The task: find the strain along [001] under uniaxial stress at which ZrHf2TiO8 (Cm) has a minimum direct gap of 3.197 eV, give or take 0.010 eV. Calculations with PBE, run in CP2K, will answer it. Before these calculations, the crystal structures had been relaxed with PBEsol. Keep in mind that runs can only be done at the following settings: -1.5, 0, +1.5 and +3 %.

As a first run, we take +3 %. This gives 3.061 eV. Because we started at an extreme setting and the result was too low, there is only one direction left to go. Next comes +1.5 %, which gives 3.108 eV. Using a straight line through the two latest results, the estimate is about -1.3 %. The closest setting we can use is -1.5 %, and it yields 3.232 eV. A straight line through the last two runs reaches the target at about -0.7 %. The nearest available setting is 0 %, which gives 3.164 eV. Neighbouring settings -1.5 % and 0 % bracket the target of 3.197 eV, yet neither comes within the tolerance, so no setting works here. Of the two, 0 % comes closest, giving 3.164 eV. Drawing a straight line between the two results, we would reach the target at about -0.7 %.

The table below lists every run described above, in the order in which it was made.

```
strain (%)  minimum direct gap (eV)
3                             3.061
1.5                           3.108
-1.5                          3.232
0                             3.164
```